I want to know at which strain along [001] under uniaxial stress the volume per atom of KCo2SbAs (I4mm) reaches 21.419 Å³, within 0.010 Å³. I answer this with PET-OMat-S calculations in UPET 0.3.1. The available runs cover -2.25, -1.5, -0.75 and 0 % and nothing in between.

The first run, at -0.75 %, gives 21.514 Å³. With the value too high, I used what is known from physics: stretching a crystal usually gives it more volume. That pointed me to -1.5 %, and the run gave 21.421 Å³. This result meets the target within the tolerance, and two runs were enough.